Which crystal to pick among crystals of space group Cm for a target effective electron mass

Among 15 crystals of space group Cm, the task is to find one with an effective electron mass of 0.382 mₑ, within 0.020 mₑ. Candidates were run with PBEsol in VASP, one by one.

For reference, here is the minimum direct gap of every candidate, taken from previous calculations.

| candidate | minimum direct gap (eV) |
|---|---|
| AlB2PN2 | 1.5 |
| ScInO3 | 2.8 |
| Al4Ga2As5P | 1.0 |
| Mg2SiSnO6 | 2.3 |
| Na2HgSiTeSe3 | 0.9 |
| MgAl4GeN6 | 3.2 |
| MgCd2HgTe4 | 0.6 |
| K4AgAuSbAs | 1.1 |
| Mg2GeS2O2 | 1.0 |
| Zn6TeSe3S2 | 1.1 |
| In5AsP4 | 0.3 |
| ZnCd5SeS5 | 1.0 |
| Al2GaB3N6 | 4.1 |
| Zn5CdSe3S3 | 1.4 |
| BePb4SeS4 | 1.1 |

Within crystals of space group Cm, the minimum direct gap and the effective electron mass have mostly risen together in earlier results: a larger minimum direct gap, a larger effective electron mass. That helps decide where to look.

The search begins with Zn6TeSe3S2, which gives 0.109 mₑ.

The result lies below the target. We therefore moved to a larger minimum direct gap and tried ScInO3 (2.8 eV), which gives 0.376 mₑ.

That matches the target of 0.382 mₑ, and the search ends with this crystal.